Which of 11 films with (010) faces has an ionisation energy of 5.56 eV, within 0.10 eV? We answer this by calculating the ionisation energy with HSE06@PBE in GPAW 26.7.0, one candidate after the other. The geometries used here come from an earlier relaxation with PBEsol. We start from the band gap of the candidates, taken from earlier calculations and collected in the table below.

```
candidate,crystal structure,film,band gap (eV)
AlIn2P3(010),Cc,18.2 Å,1.828
Al5As2P3(010),Imm2,9.8 Å,1.623
BaS2(010),C2/c,7.0 Å,2.229
SiO2(010),Cc,8.7 Å,3.662
Sn2S3(010),Pnma,3.8 Å,3.071
Ge2TeS(010),Cm,9.9 Å,0.954
Zr3Si3Br2N6F4(010),–,"7 Å, Br at the surface",4.291
BaSnS2(010),P2_1/c,12.0 Å,2.407
Ga3AsP2(010),Imm2,5.8 Å,0.740
Na2Zn2S3(010),P2_1/c,7.1 Å,3.494
Ge4Te2SeS(010),Cm,8.0 Å,1.052
```

To choose the next candidate, the workflow relies on earlier results for films with (010) faces: in these, a larger band gap mostly comes with a higher ionisation energy. We start with BaS2(010), which gives 4.03 eV. The result is below the target. We move to a crystal with a larger band gap, Na2Zn2S3(010) at 3.494 eV, and obtain 5.63 eV. Its result is within the tolerance, so the search stops here with this crystal as the answer.